**Searching over the pressure for a wanted density of GaN (wurtzite)**

Which pressure gives GaN (wurtzite) a density of 6.16 g/cm³? A result within 0.02 g/cm³ counts as a hit. Runs are made with PBE in VASP 6.6.1. Settings in between cannot be run. The allowed settings are 0, 2.5, 5, 7.5 and 10 GPa.

A first run at 0 GPa gives 5.91 g/cm³. Our value is too low. It is known that pressure raises the density. This points to 5 GPa as the next setting. With 5 GPa, the value is 6.07 g/cm³. The last two runs give a linear estimate of about 7.8 GPa. The nearest available setting is 7.5 GPa. There we get 6.15 g/cm³. This result matches 6.16 g/cm³ within the tolerance. So the search is complete.